## Tuning the volume per atom of MgZnAl4O8 (Cm) by changing the biaxial strain in the (001) plane

The task: find the biaxial strain in the (001) plane at which MgZnAl4O8 (Cm) has a volume per atom of 10.196 Å³, give or take 0.010 Å³. Calculations with PBE, run in VASP, will answer it. In this tutorial, the only settings we can run are -1.5, -0.75, 0, +0.75 and +1.5 %.

Starting at 0 %, the result is 10.048 Å³. So far the value is too low. Since stretching a crystal usually gives it more volume, the next setting should lie on the side this points to, so we try +0.75 %. It gives 10.122 Å³. From the last two runs, a linear estimate puts the target at roughly +1.50 %. We take +1.5 %, the nearest available setting, and obtain 10.198 Å³. This result is close enough to the target of 10.196 Å³, and the search stops here after three runs.